Ga2Se3 (Cc): share of Se replaced by Te required for a target formation energy

At which share of Se replaced by Te does the formation energy of Ga2Se3 (Cc) come to −0.4644 eV/atom, within 0.0100 eV/atom? This is determined with HSE06 in VASP 6.6.1. Runs exist for 0, 33.3, 66.7, 83.3 and 100 % and for no other setting.

A first run at 100 % gives −0.4203 eV/atom. With the first run at an end of the range and its value too high, the remaining candidates all lie on one side. 83.3 % comes next and yields −0.4651 eV/atom. With −0.4651 eV/atom at 83.3 %, the target of −0.4644 eV/atom is reached after two runs.